Among 9 crystals of space group P4/mmm, one with a band gap of 3.08 eV, within 0.02 eV, is sought. Each candidate gets a separate r2SCANh calculation in the unnamed code. Structures come from a prior relaxation with PBEsol.

For guidance, the mean atomic mass of each candidate is given here.

| candidate | mean atomic mass (u) |
|---|---|
| Mg3ZnO4 | 25.29 |
| SrZrTeO2 | 67.69 |
| TiSnPb2O6 | 67.70 |
| Ca2TiSnO6 | 34.27 |
| SrZrSO2 | 48.58 |
| SrZrSeO2 | 57.96 |
| MgZnO2 | 30.42 |
| BaCaTi2O6 | 36.91 |
| CaSn3Se2S2 | 77.28 |

Within crystals of space group P4/mmm, earlier results indicate that the band gap is mostly smaller where the mean atomic mass is higher. This guides which candidate comes next. The search starts with SrZrTeO2, which gives 2.75 eV. Since the result lies below the target, SrZrSeO2 comes next, with a lower mean atomic mass of 57.96 u. Its value is 3.09 eV. The search ends here. This crystal meets the target of 3.08 eV.